11 crystals of space group R3c are candidates. Target band gap: 5.4 eV, within 0.2 eV. Each is calculated in turn with HSE06@PBE in GPAW 26.7.0. The input structures are PBEsol relaxed structures.

Known mean atomic mass of the candidates:

```
candidate  mean atomic mass (u)
AlGaSe3                      67
GaInC3N6                     28
HfZnO3                       58
LiNbO3                       30
Ag3AsO3                      64
AlInSe3                      76
Na3SbS3                      41
Ag3PS3                       64
SnPbO3                       75
K3SbS3                       48
AlInO3                       38
```

The choice is guided by earlier results for crystals of space group R3c: where the mean atomic mass is higher, the band gap is mostly smaller. K3SbS3 first: 3.4 eV. The result is too low, so LiNbO3 follows, its mean atomic mass lower at 30 u. Result 5.5 eV. That meets the target. The search ends with this crystal after two runs.